The question here is at which biaxial strain in the (0001) plane the mean nearest-neighbour distance of ScAlO3 (R32) reaches 1.9775 Å, within 0.0020 Å. We answer it with PBE calculations in VASP 6.6.1. The available settings are -2, -1, 0, +1 and +2 %, and no others can be run.

Our first run is at 0 %, with a result of 1.9724 Å. The value so far is too low. Since stretching a crystal usually moves its atoms apart, the next setting to try is +2 %, and it gives 1.9915 Å. The last two runs, joined by a straight line, point to about +0.5 %. So we take +1 %, the closest available setting, which gives 1.9818 Å. Between the neighbouring settings 0 % and +1 %, the result passes 1.9775 Å, but neither run is close enough to count. The best we have is +1 %, with 1.9818 Å. If the result changed linearly between the two, the target would be reached at about +0.5 %.